Which of the 10 crystals of four elements has a formation energy of -3.309 eV/atom, within 0.100 eV/atom, is found by calculating candidates in turn with SevenNet-0+D3(BJ) in SevenNet 0.13.0. Earlier calculations give the volume per atom for each candidate, as listed below.

<table>
<tr><th>candidate</th><th>structure</th><th>volume per atom (Å³)</th></tr>
<tr><td>Zn5HgSe2S4</td><td>Cm</td><td>21.50</td></tr>
<tr><td>Sb2As2Te3Se3</td><td>Cm</td><td>26.71</td></tr>
<tr><td>NaSn2BiO6</td><td>P4/mmm</td><td>13.31</td></tr>
<tr><td>BaMgS2O7</td><td>Ama2</td><td>12.59</td></tr>
<tr><td>Ga2In2SbAs3</td><td>R3m</td><td>27.06</td></tr>
<tr><td>Ga4TeSeS2</td><td>P3m1</td><td>24.23</td></tr>
<tr><td>ZrTi2Pb3O9</td><td>Cmmm</td><td>13.14</td></tr>
<tr><td>La2ScAlO6</td><td>R-3</td><td>12.04</td></tr>
<tr><td>Sb4Te2Se3S</td><td>Cm</td><td>27.80</td></tr>
<tr><td>Y4HfSi3O14</td><td>R-3m</td><td>10.90</td></tr>
</table>

The choice is guided by earlier results for crystals of four elements: in these, a larger volume per atom mostly comes with a higher formation energy.

For NaSn2BiO6, the first candidate, the calculated formation energy is -1.568 eV/atom. The last result is too high, so the next candidate has a smaller volume per atom: Y4HfSi3O14, with 10.90 Å³. It gives -3.314 eV/atom. Y4HfSi3O14 meets the target with -3.314 eV/atom, after two runs.